# Finding the strain along [11-20] under uniaxial stress that gives MgB2 (P6/mmm) the volume per atom we want

The question here is simple: which strain along [11-20] under uniaxial stress gives MgB2 (P6/mmm) a volume per atom of 9.50 Å³, to within 0.01 Å³? We answer it step by step with PBE calculations in VASP. Each calculation has to use one of the settings listed here: -1.5, -1, -0.5 and 0 %.

Our first calculation is at -1 %. The result is 9.54 Å³. At the moment the value is too high. It helps to recall that stretching a crystal usually gives it more volume. Following this, we choose -1.5 %, and the result is 9.50 Å³. This lies within the tolerance, so the search is finished after two runs.